Finding the share of In replaced by Al that gives GaIn4As2P3 (Cm) the wanted density

What we want is the share of In replaced by Al at which GaIn4As2P3 (Cm) has a density of 3.6 g/cm³, give or take 0.1 g/cm³. To find it, we run PBEsol calculations in VASP. Before guessing, remember that the setting can only be 0, 25, 50, 75 and 100 %, because those are the runs we are able to do.

Our first run is at 25 %, and it returns 4.7 g/cm³. Too high, then. With a single point there's no telling which direction helps, so we try 50 % and get 4.3 g/cm³.

If the change were linear, the target would be at about 94 %. Nearest to that is 100 %, and the run there gives 3.3 g/cm³. Put a straight line through the last two results and it crosses the target around 85 %. The closest setting on offer is 75 %, which gives 3.8 g/cm³. Here the target, 3.6 g/cm³, is bracketed by 75 % and 100 %, and there is nothing available in between. Neither result is close enough. 75 % comes nearest, at 3.8 g/cm³. Interpolating linearly, the target would sit at roughly 85 %.